# Search over the biaxial strain in the (10-10) plane for a target volume per atom in LiCoO2 (R-3m)

Objective: the biaxial strain in the (10-10) plane at which LiCoO2 (R-3m) has a volume per atom of 7.66 Å³, to within 0.02 Å³. Method: PBEsol as implemented in Quantum ESPRESSO. Calculations are available only at the following settings: -3, -2, -1 and 0 %.

An initial run at 0 % gives 7.90 Å³. It is known that stretching a crystal usually gives it more volume. As the value so far is too high, the search moves to -2 %, which gives 7.67 Å³. This meets the target of 7.66 Å³ within tolerance, and the search stops.